The question for this entry: at which share of Hf replaced by Zr does the density of Hf3WO8 (P-4m2) reach 7.56 g/cm³, within 0.20 g/cm³? We answer it with PBEsol calculations in VASP. The setup allows runs at 0, 33.3, 66.7 and 100 % and at nothing in between.

We start at 66.7 % and get 8.78 g/cm³. Above target. To learn which way the value moves, we run at 100 % as well and obtain 7.59 g/cm³. This is close enough to the target of 7.56 g/cm³, and the search stops after two runs.